Using VASP with MS2, we search for the pressure at which the band gap of NbAlO4 (P-4m2) equals 2.52 eV within 0.01 eV. The crystal structures had been relaxed with PBEsol before these calculations were carried out. Calculations are possible at 0, 5, 10 and 20 GPa, but not at any setting in between.

We start at 5 GPa, which gives 2.48 eV. Since the value is too low and one run cannot indicate the direction, we try 0 GPa next. This gives 2.43 eV. A straight line through the last two runs reaches the target at about 9.0 GPa. The nearest available setting is 10 GPa, which gives 2.52 eV. That is within the tolerance, so the search finishes after three runs.